The question is at which biaxial strain in the (001) plane the mean nearest-neighbour distance of Rh (fcc) reaches 2.63 Å, within 0.01 Å. Calculations with vdW-DF-C09 in SIESTA answer it. Runs are available only at the following settings: -3, -2, -1 and 0 %.

The search starts at 0 %. The value there is 2.68 Å.

The value so far is too high. It is known that stretching a crystal usually moves its atoms apart. The next setting is chosen on the side this points to. That setting is −2 %. It gives 2.63 Å. This value counts as a match for the target of 2.63 Å. The search ends here.